Finding the pressure at which ZnO (wurtzite) reaches a given volume per atom

The volume per atom of ZnO (wurtzite) depends on the pressure. We seek the setting that gives 11.363 Å³, within 0.030 Å³, using calculations with PBEsol in GPAW. The search is restricted to the settings at which runs can be performed, namely 0, 2, 4, 6 and 8 GPa.

At 8 GPa, the initial run gives 11.228 Å³.
As the value found so far is too low and pressure lowers the volume per atom, the search continues with 6 GPa. The result at this setting is 11.357 Å³.
This lies within the tolerance of the target, and the search ends here after two runs.